This report tracks a search: we vary the thickness of a film with (110) faces for CdSe (zinc blende) until its minimum direct gap reaches 2.08 eV within 0.04 eV, calculating with HSE06@PBE in GPAW 26.7.0. We relax the crystal structures with r2SCAN before these calculations. We restrict the search to 4.3, 6.5, 8.7 and 10.9 Å, since the setup allows runs at these settings only.

We begin with a run at 10.9 Å, which gives 1.95 eV. Because the first run starts at the end of the available range and falls short of the target, the search continues only on the remaining side. Setting 6.5 Å follows and yields 2.22 eV. The next run, at 8.7 Å, lies between 6.5 Å and 10.9 Å, whose results enclose the target. It gives 2.10 eV. That meets the tolerance, and the search for 2.08 eV ends here.

The next table summarizes all runs described above, in the order in which we carried them out.

<table>
<tr><th>thickness (Å)</th><th>minimum direct gap (eV)</th></tr>
<tr><td>10.9</td><td>1.95</td></tr>
<tr><td>6.5</td><td>2.22</td></tr>
<tr><td>8.7</td><td>2.10</td></tr>
</table>